Which of the point defects in crystals that contain nitrogen meets a set change in volume per atom

We search 16 point defects in crystals that contain nitrogen for one with a change in volume per atom of 0.8 %, within 0.1 %, computing candidates one by one with PBE in the unnamed plane-wave code.

For each candidate, the distance to the site's neighbours from earlier calculations is as follows.

| candidate | crystal structure | defect | mean distance to neighbours (Å) |
|---|---|---|---|
| WMoN2 | P3m1 | C-doped, cell of 32 atoms | 2.172 |
| HfN | rock salt | Sc-doped, cell of 54 atoms | 2.273 |
| ScAlN2 | P-3m1 | Sn-doped, cell of 48 atoms | 2.208 |
| AlGaPN | R3m | Ge-doped, cell of 28 atoms | 2.494 |
| ZrHfN2 | C2/m | 6.25% C | 2.269 |
| Nb2CN | R-3m | 7.14% Ti | 2.195 |
| YScInN3 | P3m1 | Zr-doped, cell of 24 atoms | 2.294 |
| ZrTi3N4 | Cmmm | Mo-doped, cell of 32 atoms | 2.210 |
| YGa2N3 | P3m1 | Al-doped, cell of 24 atoms | 1.968 |
| Y2Al2GaInN6 | P1 | 25% Ti | 1.959 |
| YSc2Al2N5 | R3m | 6.67% C | 2.321 |
| Hf2TiNb3N6 | P3m1 | C-doped, cell of 48 atoms | 2.227 |
| HfNbCN | R3m | 25% Zr | 2.292 |
| Y2ScAlN4 | R-3m | Si-doped, cell of 32 atoms | 2.543 |
| TaNbAl2N4O2 | P1 | 12.5% C | 1.985 |
| Nb3CN2 | Amm2 | 6.67% V | 2.195 |

Among point defects in crystals that contain nitrogen, a larger distance to the site's neighbours has mostly gone with a larger change in volume per atom in earlier results, and the search uses this as a guide.

For C-doped WMoN2, the first candidate, the result is 0.2 %. Since the result falls short, the next pick has a larger distance to the site's neighbours: Mo-doped ZrTi3N4 at 2.210 Å, yielding −1.2 %. This run on Mo-doped ZrTi3N4 went the wrong way, showing that distance to the site's neighbours is not the only factor. We continue the search. With the result too low, we turn to YSc2Al2N5 with 6.67% C, which has a larger distance to the site's neighbours (2.321 Å). Result: 0.8 %. With this result, the crystal that was looked for is found after three runs.